Search for a target electron affinity among films that contain oxygen

Among 13 films that contain oxygen, one with an electron affinity of 4.1 eV, to within 0.2 eV, is sought. Each candidate is calculated in turn with PBEsol in SIESTA 5.4.2. Geometries were taken from a prior relaxation with PBE. Earlier calculations give the band gap for every candidate, as listed below.

<table>
<tr><th>candidate</th><th>crystal structure</th><th>film</th><th>band gap (eV)</th></tr>
<tr><td>In2O3(010)</td><td>Pbcn</td><td>8.4 Å</td><td>0.240</td></tr>
<tr><td>Mg3CdO4(010)</td><td>C2/m</td><td>6.2 Å</td><td>0.929</td></tr>
<tr><td>NbBO4(110)</td><td>I4_1/amd</td><td>4.4 Å</td><td>2.392</td></tr>
<tr><td>InCu3O2(100)</td><td>P2</td><td>4.6 Å</td><td>0.869</td></tr>
<tr><td>TiSiO4(100)</td><td>Cmmm</td><td>12.6 Å</td><td>1.278</td></tr>
<tr><td>LuNbO4(001)</td><td>P2_1</td><td>16.0 Å</td><td>2.736</td></tr>
<tr><td>Sr2TiSnO6(100)</td><td>I4/m</td><td>5.6 Å</td><td>2.996</td></tr>
<tr><td>TaNbO5(010)</td><td>Cm</td><td>7.7 Å</td><td>2.310</td></tr>
<tr><td>YTaO4(010)</td><td>P2/c</td><td>5.5 Å</td><td>4.563</td></tr>
<tr><td>GaInO3(0001)</td><td>R-3</td><td>4.8 Å</td><td>1.250</td></tr>
<tr><td>AlGaWO6(100)</td><td>P-42_1m</td><td>4.6 Å</td><td>2.374</td></tr>
<tr><td>Al4GeO8(001)</td><td>C2/m</td><td>22.9 Å</td><td>1.781</td></tr>
<tr><td>MgWO4(001)</td><td>P2/c</td><td>5.0 Å</td><td>4.286</td></tr>
</table>

For films that contain oxygen, earlier results link the band gap to the electron affinity: where the band gap is larger, the electron affinity is mostly smaller. The choice of candidates follows this.

A first calculation for MgWO4(001) yields 3.3 eV.

The result falls short of the target. Sr2TiSnO6(100), whose band gap is smaller at 2.996 eV, follows and gives 2.1 eV.

Sr2TiSnO6(100) goes against the rule of thumb and moves away from the target. Other factors than the band gap play a part, and the search goes on. Since the value is below the target, TiSiO4(100) is chosen for its smaller band gap of 1.278 eV. Its result is 6.3 eV.

The last two results, joined by a straight line, point to a band gap of about 2.178 eV. TaNbO5(010), at 2.310 eV, is the closest left and gives 4.0 eV.

The crystal matches the target of 4.1 eV. The search ends after four runs.